Matching a wanted volume per atom within crystals that contain gold

The task is to find, among 11 crystals that contain gold, a crystal with a volume per atom of 12.3 Å³ to within 0.3 Å³. Each candidate is calculated in turn with MACE-MPA-0 in MACE.

For each candidate, the mean atomic mass is already available, as shown in the following table.

| candidate | structure | mean atomic mass (u) |
|---|---|---|
| Al2Tl2CoAu | R-3m | 119.8 |
| NiAu2PdSn4 | P-3m1 | 129.2 |
| Cu2AuPdSn2 | I4mm | 111.3 |
| InCu3Au3Sn5 | P3m1 | 124.2 |
| CoAuGe2 | Pmn2_1 | 100.3 |
| AlGaAu | half-Heusler | 97.9 |
| Cr2FeAuO4 | C2/m | 52.6 |
| In4Au4SnSb3 | Amm2 | 144.3 |
| NiAu | CsCl type | 127.8 |
| CuAu3Sn4 | Pmma | 141.2 |
| ZnAu2SnO4 | P-3m1 | 80.3 |

For crystals that contain gold, earlier results indicate that the volume per atom is mostly larger where the mean atomic mass is higher, and the search made use of this.

We begin with Al2Tl2CoAu, which gives 21.5 Å³. To bring the result down, we choose a crystal with a lower mean atomic mass, ZnAu2SnO4 at 80.3 u, which gives 14.6 Å³. The result is above the target, so Cr2FeAuO4, with a lower mean atomic mass of 52.6 u, is calculated next and gives 12.1 Å³. Since this result lies within the tolerance, the crystal is the one sought, and no further candidates were needed.